Calculations with SIESTA at the LDA level are applied to 12 crystals that contain nitrogen, one at a time, to find a crystal whose formation energy is -1.2765 eV/atom within 0.0500 eV/atom. The table below lists the volume per atom of each candidate, taken from earlier calculations.

```
candidate  structure  volume per atom (Å³)
Ga7As3N4         R3m                 15.59
TaNb3N4         R-3m                 10.37
V6AsN2          P312                 11.84
ZnSnN2        Pna2_1                 13.18
BN              Fmm2                  8.58
NaSnN         P6_3mc                 16.93
CaTaNO2         P4mm                 12.62
Zr4CN           P2/c                 16.19
Hf2W3N5       I4/mmm                 10.42
MoPN3           Amm2                 13.14
NbMo3N4         P2/m                  9.87
VMnPN             Cc                 10.54
```

For crystals that contain nitrogen, earlier results show that the volume per atom and the formation energy mostly rise together, with a larger volume per atom usually coinciding with a higher formation energy, and the search made use of this.

Ga7As3N4 is taken as the first candidate and yields -0.3375 eV/atom.

Too high a result leads next to V6AsN2, whose volume per atom of 11.84 Å³ is smaller, and the calculation gives -0.7758 eV/atom.

As the result exceeds the target, the search turns to a crystal with a smaller volume per atom, namely NbMo3N4 (9.87 Å³), and obtains -1.2393 eV/atom.

As this result meets the target within the tolerance, this crystal is the one being looked for, and the search was complete after three runs.